This search looks for the strain along [111] under uniaxial stress that brings the volume per atom of LaAlO3 (cubic perovskite) to 10.789 Å³, with a tolerance of 0.010 Å³, using SevenNet-l3i5 calculations run in SevenNet. The calculations are restricted to the following settings: -4.5, -3, -1.5 and 0 %.

A first calculation at 0 % gives a value of 11.069 Å³. Because stretching a crystal usually gives it more volume, a result that is too high tells us which side of the range to try next. We therefore choose -3 % and obtain 10.881 Å³. Drawing a straight line through the two most recent points gives roughly -4.5 % for the target. The closest setting we can use is -4.5 %, and it yields 10.789 Å³. The result is close enough to the target of 10.789 Å³, and the search stops after three runs.